The task is to find, among 11 crystals of four elements, a crystal with a minimum direct gap of 0.4 eV within 0.1 eV. We use HSE06@PBE in GPAW and treat the candidates one by one. The crystal structures used here come from an earlier relaxation with r2SCAN+D3(BJ).

The following table lists the mean atomic mass of each candidate, which is known beforehand.

```
candidate           mean atomic mass (u)
WMo3Se7S (Cm)                         88
AgBiCl2O (Cmcm)                       81
GaIn5Se4S2 (Cm)                       85
WMo3Se2S6 (Cm)                        68
ZrPtSe2S2 (Pm)                        85
In6Te2Se3S (Cm)                      101
Ga6In2Se5S3 (P3m1)                    71
Bi2Sb2Te5Se (C2/m)                   138
AgBiP2Se6 (R-3)                       85
ZnCdSn2O4 (Imm2)                      60
W2Mo2Te5S3 (Pm)                      108
```

The choice of the next candidate follows a trend seen in earlier results for crystals of four elements: a higher mean atomic mass mostly comes with a smaller minimum direct gap.

For ZrPtSe2S2, our first candidate, the calculation yields 1.4 eV.

Too high a value calls for a higher mean atomic mass. With 108 u, W2Mo2Te5S3 fits, and its calculation yields 1.3 eV.

We are above the target and move to Bi2Sb2Te5Se, whose mean atomic mass of 138 u is higher. This gives 0.4 eV.

The result meets the target of 0.4 eV, so this crystal is the one sought.